## A search of crystals of space group P-3m1 that contain phosphorus for a given volume per atom

The volume per atom is to be calculated with r2SCAN+rVV10 in VASP 6.6.1, one crystal at a time, until one of 12 crystals of space group P-3m1 that contain phosphorus is found with a value of 17.026 Å³, within 0.300 Å³.

As a guide, the mean atomic mass of each candidate, already known, is listed in the following table.

<table>
<tr><th>candidate</th><th>mean atomic mass (u)</th></tr>
<tr><td>AlBP2</td><td>24.9</td></tr>
<tr><td>B2PN</td><td>16.7</td></tr>
<tr><td>Ge2P2Te5</td><td>93.9</td></tr>
<tr><td>InBP2</td><td>46.9</td></tr>
<tr><td>ScBP2</td><td>29.4</td></tr>
<tr><td>Ti3PO2</td><td>34.4</td></tr>
<tr><td>Al2PN</td><td>24.7</td></tr>
<tr><td>AlP2N3</td><td>21.8</td></tr>
<tr><td>BSbP2</td><td>48.6</td></tr>
<tr><td>Ga2PN</td><td>46.1</td></tr>
<tr><td>Zr2P2S</td><td>55.3</td></tr>
<tr><td>PtP2</td><td>85.7</td></tr>
</table>

The choice of candidates is guided by a trend seen in earlier results for crystals of space group P-3m1 that contain phosphorus: where the mean atomic mass is higher, the volume per atom is mostly larger as well.

1. Candidate 1 is AlP2N3, giving 12.088 Å³.
2. The result lies below the target, which points to a higher mean atomic mass. The next candidate is InBP2, with 46.9 u, and it gives 16.948 Å³.

The deviation is within the tolerance. The crystal sought has therefore been found after two runs.